Runs with PET-OMAD-S in UPET were carried out on Ti3AlC2 (P6_3/mmc) to find the biaxial strain in the (0001) plane that gives a density of 4.46 g/cm³, within 0.01 g/cm³. Runs are possible at -3, -2, -1 and 0 % and at no other settings.

A first run was made at 0 %, giving 4.33 g/cm³.
With the value so far being too low, the search is moved towards −1 %, because stretching a crystal usually lowers its density. This run gives 4.40 g/cm³.
A straight line through the last two runs reaches the target at about −1.9 %. The nearest available setting, −2 %, was run next and gave 4.46 g/cm³.
The tolerance is met, so the search is ended here.